# Search over strain along [110] under uniaxial stress for the target volume per atom of MgO (rock salt)

The goal is the strain along [110] under uniaxial stress that brings the volume per atom of MgO (rock salt) to 9.582 Å³, with a tolerance of 0.010 Å³. The runs use revTPSS in VASP 6.6.1. We can run calculations only at 0, +1.2, +2.4 and +3.6 %.

The search begins at 0 %, with a result of 9.438 Å³.

The current result is too low, and stretching a crystal usually gives it more volume. The next run therefore uses +1.2 % and yields 9.512 Å³.

From a linear estimate on the last two points, the target lies at about +2.3 %. The run at the nearest setting, +2.4 %, gives 9.588 Å³.

With the result inside the tolerance around the target of 9.582 Å³, the search finishes after three runs.